Suppose we need LiF (rock salt) with a change in volume per atom of -7.1 %, within 0.2 %. Which pressure achieves this? Calculations with PBE+D3 in SIESTA 5.4.2 will tell. Calculations are available only at the following settings: 1.5, 3, 4.5 and 6 GPa.

Starting at 3 GPa, the calculation yields -4.0 %.

This is too high. With one point we cannot tell which way to go, so a second run is made at 4.5 GPa. It gives -5.6 %.

Next, a straight line through the two latest points suggests about 5.9 GPa. The nearest available choice, 6 GPa, yields -7.1 %.

That value lies close enough to the target of -7.1 %, and the search stops after three runs.